## Formation energy of InCuSe2 (I-42d) as a function of share of Se replaced by S

This section determines the share of Se replaced by S at which the formation energy of InCuSe2 (I-42d) reaches -0.480 eV/atom, within 0.003 eV/atom. The question is answered by calculations with PET-OMat-S in UPET 0.3.1. Results can be obtained at 0, 25, 50, 75 and 100 %, and at no other settings.

An initial calculation at 100 % yields -0.495 eV/atom. At the limit of the range the value obtained was lower than required. The search therefore moves inward to 75 %, for which the calculation gives -0.478 eV/atom.

The value falls within the accepted tolerance, which brings the search to an end after two runs. Interpolating between the calculated points, the target of exactly -0.480 eV/atom would be reached at approximately 77.9 %.